Which biaxial strain in the (010) plane brings the strain normal to the plane of Zn3CdTe2S2 (Cmm2) to −1.54 %, within 0.20 %? Stillinger-Weber calculations in LAMMPS 22 Jul 2025 give the answer. We can run at -2, -1, +1 and +2 % only.

Starting at −2 % gives 1.71 %.

The current result is too high. This points to −1 %, because a crystal that is stretched in a plane usually gets thinner across it, and the run at −1 % gives 0.81 %.

A straight line through the two latest runs hits the target at about +1.6 %. At +2 %, the nearest available setting, the result is −1.49 %.

The result is within tolerance, which ends the search after three runs.